### Tuning the maximum zone-centre phonon frequency without LO shift of AlAgSeS (R3m) by biaxial strain in the (0001) plane

For AlAgSeS (R3m), we look for the biaxial strain in the (0001) plane that gives a maximum zone-centre phonon frequency without LO shift of 493.5 cm⁻¹ within 1.0 cm⁻¹. The maximum zone-centre phonon frequency without LO shift is calculated with PBE, using VASP 6.6.1. Runs can be done at -3, -1.5, 0, +1.5 and +3 %, and at no other setting.

The first run, at +1.5 %, gives 496.3 cm⁻¹. The result is too high, and one point does not give a direction. A second run at -1.5 % gives 516.7 cm⁻¹. Since the result moved the wrong way, we change direction and run at +3 %. The result is 493.4 cm⁻¹. No further runs are needed, because this value is within the tolerance. In total, the search took three runs. If we interpolate between the runs, the setting for exactly 493.5 cm⁻¹ is about +2.95 %.